# Which of the films that contain aluminium has the required ionisation energy?

The task is to find, among 12 films that contain aluminium, a crystal whose ionisation energy is 6.909 eV within 0.040 eV. Each candidate is calculated in turn with PBEsol+D3, using GPAW 26.7.0. Before these calculations were made, each structure was relaxed using PBE.

The table below gives the band gap of each candidate, taken from earlier calculations.

| candidate | crystal structure | film | band gap (eV) |
|---|---|---|---|
| AlGa3As2P2(010) | Cm | 8.0 Å | 1.2 |
| Al5Ga5As6P4(11-20) | – | 10 Å, P at the surface | 0.8 |
| Al2PN(11-20) | P3m1 | 3.5 Å | 2.6 |
| AlIn2AsP2(11-20) | P3m1 | 8.3 Å | 1.4 |
| GaAlN2(100) | Pmn2_1 | 9.5 Å | 2.3 |
| GaAlP2(100) | P-4m2 | 17.5 Å | 1.1 |
| AlGaInAs3(11-20) | P3m1 | 8.3 Å | 1.1 |
| Al3Ga3Sb3As2P(10-10) | P31m | 6.3 Å | 0.4 |
| Al5Ga5Sb4As6(11-20) | – | 10 Å, Sb at the surface | 0.3 |
| LiAlO2(001) | P4_12_12 | 4.7 Å | 3.5 |
| Al2O3(0001) | R-3c | 6.6 Å | 4.9 |
| GaAlAs2(11-20) | – | 10 Å, As at the surface | 0.8 |

Earlier results for films that contain aluminium show that those with a larger band gap mostly have a higher ionisation energy. We use this to guide the choice.

Starting with LiAlO2(001), the calculation gives 6.091 eV. Since the value is too low, we choose Al2O3(0001), with a larger band gap of 4.9 eV, and obtain 6.888 eV. That matches the target of 6.909 eV, so this crystal is the one sought.